**Step by step: matching a target density among crystals of space group R-3c**

Which of these 10 crystals of space group R-3c has a density of 3.95 g/cm³, to within 0.20 g/cm³? To find out, we calculate the density for one candidate at a time, using r2SCAN in VASP.

The following table gives the mean atomic mass of each candidate. These values are known before the search begins.

| candidate | mean atomic mass (u) |
|---|---|
| TaAgO3 | 67 |
| In2O3 | 56 |
| Al2O3 | 20 |
| N | 14 |
| Cs3Tl2Cl9 | 80 |
| Ti2O3 | 29 |
| Ga2O3 | 37 |
| TiCO3 | 22 |
| KH3F4 | 15 |
| LiNbO3 | 30 |

Among crystals of space group R-3c, a higher mean atomic mass mostly goes together with a higher density, as earlier results show. This gives us a useful hint for choosing the next candidate.

To begin, we calculate KH3F4 and obtain a density of 2.17 g/cm³. Too low. So the next pick has a higher mean atomic mass. LiNbO3, with 30 u, gives 4.63 g/cm³. If we draw a straight line through the last two results, it reaches the target at a mean atomic mass of roughly 26 u. The closest remaining candidate is Ti2O3 (29 u), which gives 4.60 g/cm³. The result is above the target. Moving to a lower mean atomic mass leads to TiCO3, whose mean atomic mass is 22 u. The calculation gives 3.85 g/cm³. This matches the target of 3.95 g/cm³, so this crystal is the one we were looking for. The search took four runs.